Which of 10 crystals that contain gallium has a shear modulus of 121.2 GPa, within 4.0 GPa? The shear modulus is calculated for one candidate at a time with PET-OMat-S in UPET.

For each candidate, the formation energy from earlier calculations is as follows.

| candidate | structure | formation energy (eV/atom) |
|---|---|---|
| Mn2GaCo4Si | P4/mmm | -0.3628 |
| AlGaIn3Sb5 | R3m | -0.1065 |
| Al5Ga2N7 | R3m | -1.1753 |
| AlGa2In2As4P | Cm | -0.3212 |
| Sc2AlGaN4 | Cm | -1.2335 |
| Ga3Fe3Co4Ni2 | P-3m1 | -0.2123 |
| Ga2CS | R3m | -0.0501 |
| ThGa2Ru2 | I4/mmm | -0.4799 |
| Ti3Ga2Pd3B | Amm2 | -0.4721 |
| Al2GaIn5As8 | Pm | -0.2903 |

Candidates are selected according to a trend among crystals that contain gallium: earlier results show that a higher formation energy mostly goes with a lower shear modulus. Calculation begins with Ga3Fe3Co4Ni2, whose shear modulus is 45.1 GPa. Too low, so the search turns to a lower formation energy, choosing Al5Ga2N7 (-1.1753 eV/atom), which gives 118.4 GPa. This meets the target of 121.2 GPa within the tolerance, so the crystal is the one looked for.